Which of these 9 crystals of space group I-4m2 has a maximum zone-centre phonon frequency without LO shift of 1052.4 cm⁻¹, within 10.0 cm⁻¹? We calculate the maximum zone-centre phonon frequency without LO shift for one candidate at a time, using PBEsol in VASP. Earlier calculations give us the bulk modulus of every candidate, listed here:

```
candidate,bulk modulus (GPa)
GaIn2Sb3,45.1
Ga5SbAs2P2,70.5
Cd5TeSe2S2,52.7
Si5Ge,89.6
Mg2CdS3,59.3
Si5Sn,81.4
Li2ScInO4,109.1
AlGa2Sb3,52.5
YTaSi2O8,216.5
```

To choose well, we use what earlier results show for crystals of space group I-4m2, namely that a higher bulk modulus mostly comes with a higher maximum zone-centre phonon frequency without LO shift.

We begin with AlGa2Sb3, and the result is 327.4 cm⁻¹. Since the result is too low, the next candidate should have a higher bulk modulus. We take YTaSi2O8 (216.5 GPa) and get 1049.6 cm⁻¹. We have found our crystal, so the search is finished.